How the minimum direct gap of GaInP2 (Cm) depends on strain along [100] under uniaxial stress: status of the search

My target is a minimum direct gap of 0.757 eV for GaInP2 (Cm), with a tolerance of 0.007 eV. I vary the strain along [100] under uniaxial stress and calculate each setting with PBEsol in SIESTA 5.4.2. For the structures I used geometries previously relaxed with PBE. For this question I am limited to the settings -0.75, 0, +0.75 and +1.5 %, and I cannot place runs between them.

I started at −0.75 %, which gives 0.771 eV. Since the first value, taken at one end of the available settings, was too high, the remaining candidates all lie on a single side. Next comes 0 %, and it gives 0.735 eV. The results for −0.75 % and 0 %, two neighbouring settings, bracket the target of 0.757 eV, but both are outside the tolerance, so the search ends without a match. My closest result is 0.771 eV, for −0.75 %. A straight line between the two results meets the target at about −0.46 %.